We look for the pressure that brings the lattice parameter c of GaCuAg5Sn (Pmm2) to 5.1070 Å, within 0.0100 Å, using revPBE calculations in SIESTA. We can compute the crystal only at 0, 2.5, 5 and 7.5 GPa.

At 2.5 GPa, the calculation returns 5.0838 Å. The value so far is too low. Since pressure usually shortens the lattice parameters, the next run moves to 0 GPa, which gives 5.1367 Å. The target of 5.1070 Å falls in the gap between neighbouring settings 0 GPa and 2.5 GPa, and both results miss it by more than the tolerance. The search therefore settles on the nearer one, 2.5 GPa, with 5.0838 Å, and notes that a straight line between the two results meets the target at about 1.4 GPa.